### Search for the strain along [001] under uniaxial stress that gives S (Pbam) the wanted volume per atom

Calculations with PBE+D3(BJ) (GPAW) were used to establish which strain along [001] under uniaxial stress brings the volume per atom of S (Pbam) to 20.455 Å³, with a tolerance of 0.020 Å³. Only the settings -1, 0, +1 and +2 % were accessible in the calculations.

Starting at 0 %, the calculation yields 20.626 Å³.

Given that stretching a crystal usually gives it more volume, and that the value so far is too high, the next setting is -1 %. It gives 20.455 Å³. The result meets the target of 20.455 Å³ within the tolerance, which ends the search.